The biaxial strain in the (0001) plane is adjusted until the volume per atom of Zn3SeS2 (P3m1) lies within 0.070 Å³ of 20.441 Å³. Each run uses r2SCAN as implemented in GPAW. Each calculation must use one of the settings 0, +1.5, +3 and +4.5 %. Settings outside this list are not available.

At +4.5 %, the result is 21.736 Å³.

It is known that stretching a crystal usually gives it more volume. With the current value too high, this fixes the side on which the next setting lies. The run at +3 % gave 21.291 Å³.

A straight line through the last two runs reaches the target at about +0.1 %. The nearest available setting is 0 %, which gives 20.427 Å³.

The target was 20.441 Å³, and this result lies within the tolerance. The search therefore ends.